Which of these 13 point defects in crystals that contain aluminium has a substitution energy of 8.53 eV, within 0.20 eV? We find out by calculating substitution energy for one candidate after another with MACE-MPA-0 in MACE.

Here is the change in volume per atom of each candidate, from earlier calculations:

\begin{tabular}{lrrr}
\hline
candidate & crystal structure & defect & change in volume (\%) \\
\hline
Al3Ru2 & I4/mmm & Hg-doped, cell of 25 atoms & 2.2 \\
AlRh & CsCl type & Cu-doped, cell of 32 atoms & -0.1 \\
Al6Co & I4/mmm & Mn-doped, cell of 35 atoms & 0.8 \\
Zr3TaAl2C2 & P3m1 & O-doped, cell of 32 atoms & -0.7 \\
Al2In5Sb3As4 & R3m & Zn-doped, cell of 42 atoms & 0.0 \\
Al3In3As5P & P3m1 & Zn-doped, cell of 36 atoms & 0.5 \\
La3AlC & Pm-3m & Sn-doped, cell of 40 atoms & 0.5 \\
AlCuTeS & I2\_12\_12\_1 & Cd-doped, cell of 32 atoms & 1.4 \\
Al2Ga2SiO8 & Cm & Hg-doped, cell of 26 atoms & 11.2 \\
GaAlP2 & P-4m2 & Se-doped, cell of 32 atoms & 0.7 \\
Li2Al3AgO6 & C2/m & Si-doped, cell of 36 atoms & 4.5 \\
YSc2AlN4 & P2/m & Zr-doped, cell of 32 atoms & -1.5 \\
AlFe3 & Fm-3m & Cd-doped, cell of 32 atoms & 2.0 \\
\hline
\end{tabular}

In point defects in crystals that contain aluminium, the trend from earlier results is that the substitution energy is mostly higher where the change in volume per atom is larger. We'll let that guide the choice.

First up is Cu-doped AlRh: 1.67 eV. Since the result is below the target, we pick Si-doped Li2Al3AgO6 with its larger change in volume per atom of 4.5 %. That gives 2.05 eV. Too low. Next is Hg-doped Al2Ga2SiO8, whose change in volume per atom is larger at 11.2 %, and it gives 8.61 eV. This one meets the target of 8.53 eV within the tolerance, which makes it the crystal we were after.